The aim was to find the biaxial strain in the (001) plane at which the isotopically pure lattice thermal conductivity at 300 K of LiZnAs (half-Heusler) reached 7.60 W/(m K), within 0.10 W/(m K). Calculations with PBEsol in VASP 6.6.1 were used. Runs were possible only at -3, -2, -1 and 0 %.

The search started at 0 %, which gave 6.63 W/(m K).

An initial value below the target, obtained at the limit of the range, left settings on only one side to try. Next was -1 %: 7.57 W/(m K).

This was close enough to 7.60 W/(m K) to end the search. In total it took two runs.